## Searching indium-doped crystals for a wanted substitution energy

The task is to find, among 13 indium-doped crystals, a crystal whose substitution energy is 3.30 eV to within 0.20 eV. The substitution energy is computed with PBE+D3(BJ) in the unnamed plane-wave code, one crystal after another.

The table below lists the distance to the site's neighbours for each candidate, taken from earlier calculations.

| candidate | crystal structure | defect | mean distance to neighbours (Å) |
|---|---|---|---|
| NbW2MoSe8 | P3m1 | In-doped, cell of 48 atoms | 2.67 |
| PtSnTe4 | P2/m | In-doped, cell of 24 atoms | 2.97 |
| VMoTeS3 | P3m1 | In-doped, cell of 24 atoms | 2.48 |
| MgZnCl4 | C2/m | In-doped, +1.6% biaxial strain in the (100) plane, cell of 36 atoms | 2.73 |
| WMoS2O2 | P-6m2 | In-doped, −1% biaxial strain in the (0001) plane, cell of 24 atoms | 2.19 |
| Hf2SeS3 | P3m1 | In-doped, cell of 24 atoms | 2.62 |
| CdCl2 | P-4m2 | In-doped, cell of 24 atoms | 2.62 |
| CdPbI4 | R-3m | In-doped, cell of 24 atoms | 3.14 |
| NbSnTe4 | P2/m | In-doped, cell of 24 atoms | 2.99 |
| Pt3Se4S2 | P-3m1 | In-doped, cell of 36 atoms | 2.68 |
| NbW3Te8 | Pm | In-doped, cell of 48 atoms | 2.96 |
| SiS2 | Ibam | In-doped, cell of 48 atoms | 2.46 |
| NbMoS4 | P-6m2 | In-doped, cell of 24 atoms | 2.58 |

Among indium-doped crystals, a larger distance to the site's neighbours has so far mostly gone with a lower substitution energy. This guides the choice of the next candidate.

Starting with In-doped CdCl2, we find a substitution energy of 0.93 eV. With the value too low, the next choice is In-doped WMoS2O2, which has a smaller distance to the site's neighbours of 2.19 Å and gives 4.17 eV. The value exceeds the target. Next is In-doped SiS2, with a larger distance to the site's neighbours, namely 2.46 Å. The calculation gives 2.17 eV. At this point the search has to stop. We were aiming for 3.30 eV, and the rule we followed, together with what the calculations gave, narrows the distance to the site's neighbours to between 2.19 Å and 2.46 Å. No untried candidate sits in that interval. Of all three runs, the one for In-doped WMoS2O2 came nearest, at 4.17 eV.